Which biaxial strain in its plane gives SnO (single layer) a minimum direct gap of 2.423 eV, within 0.040 eV? Calculations with LDA, carried out in FLEUR MaX-R8.1, settle this. The atomic positions and cell shapes had been optimised with PBE in advance. The accessible settings are limited to 0, +1.5, +3 and +6 %.

The search begins at 0 %, which yields 2.934 eV.

The opening run, at an outermost setting, returned a value above the target. All remaining candidates lie on one side of it. The search continues with +3 %, which gives 2.430 eV. This meets the target of 2.423 eV within the tolerance. Two runs were needed in total.